**Films with (101) faces screened by work function**

Of 12 films with (101) faces, one with a work function of 3.9 eV, within 0.1 eV, is sought. Each candidate is calculated in turn with PBEsol in Quantum ESPRESSO. Mean nearest-neighbour distance of the candidates, from earlier calculations:

```
candidate,crystal structure,film,mean nearest-neighbour distance (Å)
Zr2Ir(101),I4/mcm,6.4 Å,2.652
TlCu2Se2(101),I4/mmm,7.3 Å,2.511
Al2Cu(101),–,"8 Å, Cu at the surface",2.489
Fe2B(101),I4/mcm,6.4 Å,2.049
KNi2Se2(101),I4/mmm,11.1 Å,2.480
TaP4(101),P4/mmm,8.1 Å,2.247
CuO(101),P4_2/mmc,12.6 Å,1.884
BaRu2As2(101),I4/mmm,11.8 Å,2.592
PtO(101),P4_2/mmc,8.0 Å,1.999
BaRu2P2(101),I4/mmm,7.6 Å,2.494
BaRh2As2(101),I4/mmm,3.8 Å,2.544
Zr2Rh(101),I4/mcm,8.4 Å,2.655
```

In earlier results for films with (101) faces, the work function is mostly smaller where the mean nearest-neighbour distance is larger. This is used to select among the candidates. For KNi2Se2(101), the first candidate, the work function is 4.3 eV. Too high, so a crystal with a larger mean nearest-neighbour distance is next: Zr2Rh(101), with mean nearest-neighbour distance 2.655 Å. It gives 3.8 eV. This meets the target of 3.9 eV, so the search ends with this crystal.